### Locating a target volume per atom within crystals of space group I4/m that contain oxygen

Target: volume per atom of 14.1 Å³, tolerance 0.2 Å³. Candidates: 12 crystals of space group I4/m that contain oxygen. Method: PBE+U. Program: VASP. Calculations are made one candidate at a time.

The following table gives the mean atomic mass of every candidate, which is available in advance.

| candidate | mean atomic mass (u) |
|---|---|
| Sr2MnOsO6 | 51.6 |
| Ba2GdTaO6 | 70.9 |
| KCr4O8 | 28.9 |
| Sr2TaVO6 | 50.3 |
| TlCo3O4 | 55.6 |
| Sr2CoReO6 | 51.6 |
| CsCr4O8 | 36.1 |
| BaMn4O8 | 37.3 |
| Ba4MnO5 | 68.4 |
| Ca2MnOsO6 | 42.1 |
| Sr2NiMoO6 | 42.6 |
| La2VO5 | 51.1 |

In earlier results for crystals of space group I4/m that contain oxygen, crystals with a higher mean atomic mass mostly also had a larger volume per atom, and this is used to direct the search.

For Ca2MnOsO6, the first crystal calculated, the volume per atom comes out as 12.2 Å³.

The value is too low. Sr2MnOsO6, with its higher mean atomic mass of 51.6 u, is calculated next and yields 13.1 Å³.

Since the value falls short of the target, the search moves to a higher mean atomic mass. Ba4MnO5, at 68.4 u, gives 19.5 Å³.

Joining the last two results by a straight line gives a mean atomic mass of about 54.2 u for the target. The closest candidate left is TlCo3O4, at 55.6 u, which yields 13.4 Å³.

Outcome: no match. Expected range of mean atomic mass, derived from the results so far and the search rule: 55.6 u to 68.4 u. Untried candidates within this range: none. Closest computed value: 13.4 Å³, for TlCo3O4. Runs performed: four runs.